Which of 10 crystals of space group P2/m that contain sulfur has a lattice parameter b of 4.03 Å, to within 0.03 Å? To answer this, the lattice parameter b is calculated for one candidate at a time, with PBEsol in GPAW.

The mean atomic mass of each candidate is known already. The values are these:

```
candidate    mean atomic mass (u)
MgPb7S8                     108.2
NiAgSe2S2                    64.8
ScAg2BiS4                    74.7
Sn4TeSeS2                    93.2
MnCr3S4                      42.4
Mg2ZnCd3S6                   53.6
Nb4MnC2S4                    52.6
Bi4P4Te3S3                  102.8
Ge2Sn4Se3S3                  79.4
KYSO                         44.0
```

Since earlier results for crystals of space group P2/m that contain sulfur show the lattice parameter b mostly to be larger when the mean atomic mass is higher, the candidates are chosen with this in mind.

First, KYSO is calculated, giving 3.70 Å.

As the result lies below the target, the next choice is NiAgSe2S2, with a higher mean atomic mass of 64.8 u. It gives 3.73 Å.

The result is below the target. We therefore move to a higher mean atomic mass and take Sn4TeSeS2 (93.2 u), which gives 4.19 Å.

Assuming a straight line through the last two results gives an estimated mean atomic mass of 83.3 u. Of the candidates still open, Ge2Sn4Se3S3, with 79.4 u, is closest. It gives 4.04 Å.

That matches the target, 4.03 Å, and the search ends here.